The question is at which biaxial strain in the (0001) plane the volume per atom of CdHgTeS (R3m) reaches 31.38 Å³, within 0.10 Å³. Calculations with PBE in the unnamed plane-wave code provide the answer. Only the settings -3, -1.5, 0, +1.5 and +3 % can be examined, as the runs are restricted to these values.

The first calculation, at +3 %, gives 32.59 Å³.

Because stretching a crystal usually gives it more volume, a result that is too high points to the side of the range where +1.5 % lies, and the run at that setting gave 31.99 Å³.

From the last two runs, a linear estimate puts the target at roughly 0.0 %. The closest setting that can be used is 0 %, where the value is 31.41 Å³.

With 31.41 Å³ at 0 %, the value agrees with the target of 31.38 Å³, which completes the search.